## Search for the biaxial strain in the (100) plane that gives LiZrNbAg (Pmm2) a target density

The question is at which biaxial strain in the (100) plane the density of LiZrNbAg (Pmm2) reaches 6.89 g/cm³, within 0.01 g/cm³. Calculations with PET-OMat-S in UPET 0.3.1 answer it. Calculations can be performed at -1, 0, +1 and +2 % and at no other setting.

At +2 %, the first run gives 6.59 g/cm³. The current value is too low. It is known that stretching a crystal usually lowers its density. The next setting is chosen on that basis. The run uses +1 %. It gives 6.69 g/cm³.

By a straight line through the last two points, the target lies near -1.0 %. -1 % is the nearest setting available. It yields 6.89 g/cm³. This value is within the tolerance around the target of 6.89 g/cm³. The search is complete after three runs.